Searching among crystals that contain strontium for a target longitudinal speed of sound

We have 12 crystals that contain strontium and want one with a longitudinal speed of sound of 6.213 km/s, give or take 0.060 km/s. The longitudinal speed of sound is obtained from MACE-MPA-0 calculations in MACE, for one candidate after another.

From earlier calculations, the candidates have these values of volume per atom:

| candidate | structure | volume per atom (Å³) |
|---|---|---|
| BaSrZrRuO6 | Pmmm | 14.095 |
| BaSr2Hf3O9 | Cmmm | 14.416 |
| BaSr2Sn3O9 | P-3m1 | 14.139 |
| Sr2HfTiO6 | P4/m | 13.104 |
| SrSn2PbO6 | P4/mmm | 13.892 |
| Sr2ScNbO6 | Amm2 | 13.952 |
| Sr2TiMoS6 | I4/m | 21.571 |
| Sr2ZrSnO6 | P4/m | 14.083 |
| SrGe6N8 | Imm2 | 14.126 |
| SrGaBO4 | Pnma | 12.054 |
| Sr3Ru2SnO9 | P4/mmm | 13.063 |
| SrMnSn2 | I4/mmm | 28.620 |

The choice is guided by what earlier results show for crystals that contain strontium, namely that a larger volume per atom mostly comes with a lower longitudinal speed of sound.

The search begins with Sr2ScNbO6, which gives 6.431 km/s.

The result lies above the target. We therefore move to BaSr2Hf3O9, with a larger volume per atom of 14.416 Å³, and obtain 6.194 km/s.

Since the result lies within the tolerance, this is the crystal sought and no further candidates need checking.